The search covers 13 films with (11-20) faces and looks for an electron affinity of 3.8 eV ± 0.1 eV. Each candidate gets its own PBE calculation in GPAW 26.7.0.

Earlier calculations supply the band gaps listed here for all candidates.

```
candidate         crystal structure                   film  band gap (eV)
ZrSiC2(11-20)                   R3m                  9.9 Å           0.74
KNaCl2(11-20)                  R-3m                 10.6 Å           4.30
AlGa2SbP2(11-20)               P3m1                  6.1 Å           0.31
YScIn2N4(11-20)                   –  7 Å, Y at the surface           1.17
CaCd2As2(11-20)               P-3m1                  8.9 Å           0.39
PbClF(11-20)               P6_3/mmc                  4.3 Å           3.81
MgZn3O4(11-20)                 P3m1                  6.6 Å           1.77
Ag2BrCl(11-20)                 R-3m                  8.1 Å           1.13
Si2Sn(11-20)                  P-3m1        6.2 Å, H-capped           1.48
CsRbI2(11-20)                  R-3m                 13.5 Å           3.37
Li4SeS(11-20)                  R-3m                 10.4 Å           3.15
BaMgC2O6(11-20)                R-3m                  7.6 Å           3.80
Si3GeSnC3(11-20)               P3m1                  3.4 Å           0.75
```

For films with (11-20) faces, earlier results link a larger band gap to a smaller electron affinity in most cases. The search uses this to pick candidates.

The search begins with PbClF(11-20), whose electron affinity is 3.2 eV. Since the value is too low, we choose Li4SeS(11-20), whose band gap is smaller at 3.15 eV. Its result is 2.1 eV. The result for Li4SeS(11-20) moves away from the target, against the rule of thumb, so the band gap does not decide everything. Since the value is too low, we choose ZrSiC2(11-20), whose band gap is smaller at 0.74 eV. Its result is 2.9 eV. The result stays under the target. The next candidate, AlGa2SbP2(11-20), has a smaller band gap (0.31 eV) and gives 4.7 eV. A straight line through the last two results puts the target at a band gap of about 0.53 eV. Of the remaining candidates, CaCd2As2(11-20) comes closest (0.39 eV) and gives 3.9 eV. The result matches the target of 3.8 eV within the tolerance. This is the crystal the search looks for.